We looked for the share of Sr replaced by Ca that brings the lattice parameter c of Sr (hcp) to 6.7078 Å, with a tolerance of 0.0300 Å, using PET-OMAD-S in UPET. The calculations could be done at 0, 25, 50, 87.5 and 100 % only.

The first run, at 87.5 %, gives 6.3594 Å.

The result is too low. With only one point the direction is unclear, so we checked 50 % as well: 6.5616 Å.

A straight line through the last two runs reaches the target at about 23 %. The nearest setting we can use is 25 %, and it gives 6.7032 Å.

This meets the target of 6.7078 Å within the tolerance, which ends the search.